Tuning the strain normal to the plane of Mg2SO (P4/mmm) by biaxial strain in the (001) plane

At which biaxial strain in the (001) plane does the strain normal to the plane of Mg2SO (P4/mmm) come to 0.513 %, within 0.050 %? Calculations with PBEsol in VASP 6.6.1 answer this. Runs are available only at the following settings: -1, -0.5, +0.5 and +1 %.

A first run at +0.5 % yields −0.255 %. Going to −1 % is the natural next step, because the value is too low and a crystal that is stretched in a plane usually gets thinner across it. The run at −1 % gives 0.526 %. This result is close enough to the target of 0.513 %, and the search stops after two runs.